## Locating a crystal with a given band gap among crystals that contain mercury

Among 11 crystals that contain mercury, which one has a band gap of 2.608 eV, to within 0.080 eV? Each candidate is calculated in turn with r2SCAN, using GPAW. From previous calculations we already know the formation energy of each candidate. These values are collected in the following table.

```
candidate                   formation energy (eV/atom)
Be2Hg2SeS3 (P3m1)                                −0.55
Cs2Y2Hg2Se3S3 (Cm)                               −1.51
MgCd2HgS4 (P3m1)                                 −0.89
HgPt2Te3 (P-3m1)                                 −0.43
Mg2HgSe2S (Cmc2_1)                               −1.10
CaHgC2O6 (R-3)                                   −1.75
TlHgBr3 (cubic perovskite)                       −0.78
Zn2CdHg2S5 (Imm2)                                −0.65
Cu2HgGeTe4 (Aem2)                                −0.11
Mg4Hg2TeSe5 (P3m1)                               −1.03
HgPb2TeSe2 (Immm)                                −0.42
```

Previous work on crystals that contain mercury shows that a higher formation energy mostly comes with a smaller band gap, which gives us a sensible order in which to try the candidates.

Our first candidate, Cu2HgGeTe4, gives 0.000 eV. Since the value is too low, we try Cs2Y2Hg2Se3S3, whose formation energy is lower at −1.51 eV/atom. The result is 2.096 eV. This is too low, so the next candidate should have a lower formation energy: CaHgC2O6, with −1.75 eV/atom. It gives 2.652 eV. As this falls within the tolerance, the search ends with this crystal, after three runs in total.